## Screening of films with (100) faces that contain oxygen for a target ionisation energy

We searched 9 films with (100) faces that contain oxygen for a crystal whose ionisation energy equals 6.05 eV to within 0.10 eV, calculating one candidate at a time with PBEsol in Quantum ESPRESSO.

Previously calculated values of the mean nearest-neighbour distance for the candidates are summarised below.

| candidate | crystal structure | film | mean nearest-neighbour distance (Å) |
|---|---|---|---|
| BaSrTiO4(100) | I4mm | 9.8 Å | 2.125 |
| NbAlO4(100) | C2/m | 11.6 Å | 1.863 |
| NbCoO4(100) | C2/m | 5.8 Å | 1.893 |
| Mg5ZnO6(100) | C2/m | 12.7 Å | 2.100 |
| TiGeO4(100) | Imm2 | 7.4 Å | 1.735 |
| LaGaO3(100) | – | 8 Å, O at the surface | 2.024 |
| WO3(100) | P4/ncc | 5.3 Å | 1.758 |
| CaMnO3(100) | Pnma | 10.6 Å | 1.915 |
| TiO2(100) | rutile | 11.5 Å | 1.874 |

Candidates were selected using the trend found earlier for films with (100) faces that contain oxygen: a larger mean nearest-neighbour distance mostly came with a lower ionisation energy.

A first calculation for NbCoO4(100) yielded an ionisation energy of 7.01 eV. Since the value exceeded the target, the next candidate had a larger mean nearest-neighbour distance. This was LaGaO3(100) (2.024 Å), which gave 6.03 eV. With this result, the crystal that was looked for had been found.